Runs with AM05 in SIESTA 5.4.2 are used to find a crystal with a band gap of 0.6 eV, within 0.1 eV. There are 8 crystals that contain yttrium to choose from, and they are calculated one at a time. The mean atomic mass is known for all candidates. The table lists it.

```
candidate,structure,mean atomic mass (u)
Y2Ga3N5,R-3m,46
YNbO4,Cmmm,41
YH3,Fm-3m,23
YZr2Hf,Pmm2,112
Y3CCl5,P-62m,51
Y2ScAlO6,P-6m2,35
Y2PS,P4/mmm,60
YInAu2,Heusler,149
```

Among crystals that contain yttrium, a higher mean atomic mass mostly goes with a smaller band gap. The search uses this to pick candidates.

1. The first candidate is Y2Ga3N5. Its band gap comes out as 1.2 eV.
2. The value is above the target. The next candidate should have a higher mean atomic mass. Y2PS has 60 u, and it gives 0.0 eV.
3. By a straight line through the last two points, the target lies near a mean atomic mass of 53 u. Of the candidates left, Y3CCl5 is closest, with 51 u. It yields 0.9 eV.

The search ends without a match. The results so far place the wanted mean atomic mass between 51 u and 60 u. None of the untried candidates has a mean atomic mass in that range. The closest result is that of Y3CCl5, at 0.9 eV. The search used three runs in total.